# TiTaSe2S2 (C2/m): adjusting biaxial strain in the (100) plane to reach a set volume per atom

The question was at which biaxial strain in the (100) plane the volume per atom of TiTaSe2S2 (C2/m) reaches 20.07 Å³, within 0.05 Å³. We answered it with PBE+D3(BJ) calculations in VASP. Runs were only possible at -1.5, -0.75, 0, +0.75 and +1.5 %.

The search began at 0 %. The result was 19.68 Å³. Because stretching a crystal usually gives it more volume and the last result was too low, the next setting followed directly: +1.5 %. Its run gave 20.15 Å³.

The target lay between the results at 0 % and +1.5 %, so the next run was at +0.75 %, between the two. It gave 19.91 Å³. Results for +0.75 % and +1.5 %, two neighbouring settings, enclosed the target of 20.07 Å³. Both lay outside the tolerance, so the search stopped without a match. Of the two, +1.5 % was closer with 20.15 Å³, and a linear estimate put the target at about +1.25 %.